Which biaxial strain in the (100) plane gives MnFe3 (P4/mmm) the mean nearest-neighbour distance I want

To find the biaxial strain in the (100) plane at which the mean nearest-neighbour distance of MnFe3 (P4/mmm) comes to 2.4654 Å, give or take 0.0010 Å, I did a series of PET-OMat-S runs in UPET 0.3.1. The only settings available for runs are 0, +1, +2 and +3 %.

I started at 0 %, which gives 2.4413 Å. The result so far is too low. Since stretching a crystal usually moves its atoms apart, I moved to +2 %, which gives 2.4564 Å. By a straight line through the two latest results the target lies at about +3.2 %. At +3 %, the closest available, I get 2.4653 Å. That is close enough to 2.4654 Å, so I ended the search here.

For reference, I have collected all of these runs below in the order I ran them.

| strain (%) | mean nearest-neighbour distance (Å) |
|---|---|
| 0 | 2.4413 |
| 2 | 2.4564 |
| 3 | 2.4653 |